For W2Mo2Se7S (P3m1), we search for the biaxial strain in the (0001) plane that brings the minimum direct gap to 0.68 eV, allowing a deviation of 0.01 eV. All runs use GFN1-xTB in tblite. Only the following settings are available for runs: -2.4, -1.6, -0.8 and 0 %.

The first run, at 0 %, gives 0.61 eV.
An initial calculation at the limit of the range gave a value below the target. Only settings in one direction are therefore left, and -1.6 % follows with 0.77 eV.
A straight line through the last two runs reaches the target at about -0.70 %. The nearest available setting is -0.8 %, which gives 0.68 eV.
This result is close enough to the target of 0.68 eV, and we stop here after three runs.

It helps to see all the runs together. The table gives them in the order in which they were done.

```
strain (%)  minimum direct gap (eV)
0                              0.61
-1.6                           0.77
-0.8                           0.68
```